We search among 11 crystals of space group Cm for one with a Grüneisen parameter of 1.00. A difference of 0.03 is allowed. Each candidate is calculated in turn with PBEsol in Quantum ESPRESSO. Below is the Debye temperature of each candidate, as found in earlier calculations.

| candidate | elastic Debye temperature (K) |
|---|---|
| NbAsP | 511 |
| ScAl3N4 | 730 |
| Cd2TeSe | 166 |
| CdHgS2 | 186 |
| GaAlN2 | 725 |
| Al3SbAsP | 372 |
| AlBN2 | 1150 |
| Mg2TeSe | 202 |
| B2PN | 1257 |
| Cd2TeS | 177 |
| ScGaN2 | 518 |

The Debye temperature helps us here. In earlier results for crystals of space group Cm, crystals with a higher Debye temperature mostly also had a larger Grüneisen parameter.

The search begins with Mg2TeSe, which gives 0.32. The value is below the target. Next comes AlBN2, whose Debye temperature is higher at 1150 K. The result is 1.01. It is within the tolerance, so the search ends with this crystal.